# Locating a prescribed longitudinal speed of sound within crystals of two elements

The task is to find a crystal with a longitudinal speed of sound of 11.0 km/s, within 0.3 km/s, among 15 crystals of two elements. Each candidate is calculated separately with HSE06 in the unnamed plane-wave code. For each candidate, the mean nearest-neighbour distance is already known from previous calculations. The table below shows these values.

| candidate | mean nearest-neighbour distance (Å) |
|---|---|
| GaN (rock salt) | 2.10 |
| Co3Pt (Cu3Au type) | 2.62 |
| NbO2 (I4_1/amd) | 2.00 |
| Be2C (antifluorite) | 1.86 |
| PtPb2 (fluorite) | 2.92 |
| TiPd7 (Fm-3m) | 2.76 |
| TaGe (rock salt) | 2.61 |
| IrPb (NiAs type) | 2.76 |
| IrGe (Pnma) | 2.47 |
| NbO2 (I4_1/a) | 1.95 |
| La2Se3 (P-3m1) | 3.00 |
| NbGe2 (P6_222) | 2.66 |
| In2Ru (P4/mmm) | 2.73 |
| TaB (rock salt) | 2.29 |
| Ir3Ge (I4/mcm) | 2.51 |

Among crystals of two elements, a larger mean nearest-neighbour distance has in earlier results mostly gone together with a lower longitudinal speed of sound. The search draws on this tendency. For PtPb2, the first candidate, the calculation yields 2.8 km/s. Too low a result points to a crystal with a smaller mean nearest-neighbour distance. The choice is NbO2 (I4_1/a), with 1.95 Å. It yields 8.0 km/s. The next candidate, Be2C, has a smaller mean nearest-neighbour distance of 1.86 Å, since the last result was too low. It gives 14.8 km/s. After three runs, the search has not found the wanted crystal. The results and the guiding rule place its mean nearest-neighbour distance between 1.86 Å and 1.95 Å, with 11.0 km/s as the aim. No untried candidate falls in this interval. The nearest value came from NbO2 (I4_1/a), with 8.0 km/s.